For MoP (WC type), we need the pressure at which its mean nearest-neighbour distance comes to 2.4364 Å within 0.0010 Å. We find it with PBEsol runs in SIESTA. We can run at 0, 2, 4, 6 and 8 GPa only.

Starting at 0 GPa, the calculation yields 2.4435 Å. Next comes 2 GPa, chosen because pressure usually brings the atoms closer together and the value so far is too high. This run gives 2.4370 Å. Since this falls within the tolerance, no further run is needed.